Screening crystals of four elements for a chosen value of the maximum zone-centre phonon frequency without LO shift

We have 13 crystals of four elements and want one with a maximum zone-centre phonon frequency without LO shift of 383.9 cm⁻¹, give or take 20.0 cm⁻¹. The maximum zone-centre phonon frequency without LO shift is obtained from PBE calculations in the unnamed code, for one candidate after another.

We already have the mean nearest-neighbour distance for each candidate from previous calculations:

<table>
<tr><th>candidate</th><th>structure</th><th>mean nearest-neighbour distance (Å)</th></tr>
<tr><td>YSc2InN4</td><td>R3m</td><td>2.3093</td></tr>
<tr><td>Cs2LiYCl6</td><td>Fm-3m</td><td>2.8705</td></tr>
<tr><td>YTiAl2O6</td><td>Imm2</td><td>1.9343</td></tr>
<tr><td>Zn2PbSe2S</td><td>P-3m1</td><td>2.7279</td></tr>
<tr><td>ZrHfCd2O6</td><td>P4/mmm</td><td>2.2281</td></tr>
<tr><td>LuYSc2O6</td><td>P4/mmm</td><td>2.1656</td></tr>
<tr><td>KScTi2O6</td><td>P4/mmm</td><td>2.0724</td></tr>
<tr><td>HfSiGe2O8</td><td>Pmmm</td><td>1.8943</td></tr>
<tr><td>CaLaTi2O6</td><td>Fm-3m</td><td>2.1223</td></tr>
<tr><td>GaIn4As2P3</td><td>I-4m2</td><td>2.5621</td></tr>
<tr><td>InBAsP</td><td>P-4m2</td><td>2.2729</td></tr>
<tr><td>ZrHfPb2O6</td><td>P4/mmm</td><td>2.2581</td></tr>
<tr><td>TaNb3As2P2</td><td>Cm</td><td>2.5601</td></tr>
</table>

For crystals of four elements, previous results suggest that the maximum zone-centre phonon frequency without LO shift is mostly lower where the mean nearest-neighbour distance is larger. The choice is guided by this.

The search begins with KScTi2O6, which gives 808.8 cm⁻¹. The result lies above the target. We therefore move to GaIn4As2P3, with a larger mean nearest-neighbour distance of 2.5621 Å, and obtain 314.8 cm⁻¹. A linear estimate based on the last two results suggests a mean nearest-neighbour distance of about 2.4936 Å. We therefore calculate TaNb3As2P2, whose mean nearest-neighbour distance of 2.5601 Å is the nearest remaining, and find 382.9 cm⁻¹. So this crystal is the answer, matching 383.9 cm⁻¹ closely enough.